Among 11 films that contain hafnium, a crystal is sought whose surface energy is 3.00 J/m², within 0.10 J/m². Each candidate is calculated in turn with LDA, using Quantum ESPRESSO.

From earlier calculations, the candidates have the following values of mean nearest-neighbour distance.

| candidate | crystal structure | film | mean nearest-neighbour distance (Å) |
|---|---|---|---|
| ZrHfO4(010) | Pc | 5.0 Å | 1.99 |
| ZrHfN2(11-20) | P-6m2 | 6.2 Å | 2.11 |
| Hf2CN(10-10) | R-3m | 3.7 Å | 2.05 |
| Sr2HfTiO6(100) | I4/m | 8.3 Å | 2.02 |
| Li2HfO3(100) | C2/m | 18.7 Å | 1.97 |
| HfTaN2(11-20) | P-6m2 | 4.5 Å | 2.03 |
| ZrHfC2(110) | P4/mmm | 11.5 Å | 2.26 |
| HfC(110) | rock salt | 8.1 Å | 2.22 |
| CaHfO2F2(11-20) | R3m | 3.7 Å | 2.04 |
| HfTi5N6(100) | C2/m | 4.5 Å | 1.99 |
| HfTiO4(100) | P-42_1m | 4.7 Å | 1.84 |

For films that contain hafnium, previous results indicate that the surface energy is mostly higher where the mean nearest-neighbour distance is larger. Candidates are chosen accordingly.

Starting with Li2HfO3(100), the result is 0.72 J/m². As the value is below the target, HfC(110) is tried next, having a larger mean nearest-neighbour distance (2.22 Å). It yields 4.10 J/m². The last two results, joined by a straight line, point to a mean nearest-neighbour distance near 2.14 Å. The closest remaining candidate, ZrHfN2(11-20) (2.11 Å), gives 3.01 J/m². The crystal therefore meets the requirement, and the search stops after three runs.